The task is set for CuP2 (P2_1/c). At which strain along [010] under uniaxial stress does its volume per atom come to 15.120 Å³, within 0.007 Å³? Calculations with PET-OMAD-S+D3(BJ) in UPET are used to answer this. The runs are limited to 0, +0.8, +1.6 and +2.4 %.

The first run is made at +0.8 %. It gives 15.037 Å³. The present value is too low. The side to search is set by a known relation: stretching a crystal usually gives it more volume. Accordingly +2.4 % is used. It yields 15.124 Å³. The tolerance is met, so no further runs are needed.